Finding the biaxial strain in the (0001) plane that gives ScInN2 (P3m1) a chosen band gap

At which biaxial strain in the (0001) plane does the band gap of ScInN2 (P3m1) come to 1.401 eV, within 0.020 eV? We determine this with PBE in Quantum ESPRESSO 7.5. Calculations are possible at 0, +1.2, +2.4 and +3.6 % and at no intermediate or further settings.

The first run, at +1.2 %, gives 1.339 eV.

This lies below the target, and a single run does not show which way to go, so we make a second run at +3.6 %, which gives 0.940 eV.

This moves away from the target, so the next run lies on the other side, at 0 %. It gives 1.406 eV.

The result meets the target within the tolerance, and the search stops after three runs.

An interpolation between the runs places exactly 1.401 eV at about +0.09 %.